We search 9 crystals of the WC type for a volume per atom of 15.2 Å³, within 0.4 Å³, calculating one candidate at a time with PET-OMAD-S in UPET. Each candidate's mean atomic mass is known beforehand and is given here.

```
candidate  mean atomic mass (u)
YSc                        66.9
VSe                        65.0
MoB                        53.4
TaN                        97.5
TaS                       106.5
NbN                        53.5
InP                        72.9
VN                         32.5
MoC                        54.0
```

Since earlier results for crystals of the WC type mostly pair a higher mean atomic mass with a larger volume per atom, the candidates are chosen accordingly. For the first candidate, MoB, the volume per atom comes out as 11.1 Å³. The result falls short of the target. The next candidate therefore has a higher mean atomic mass: YSc (66.9 u), which gives 27.3 Å³. From a straight line through the two latest results, the target corresponds to a mean atomic mass of roughly 56.8 u. Among the remaining crystals, MoC (54.0 u) is closest. Its result is 10.2 Å³. This lies below the target. With its higher mean atomic mass of 65.0 u, VSe is calculated next and gives 14.8 Å³. This result lies within the tolerance, so this crystal is the one looked for.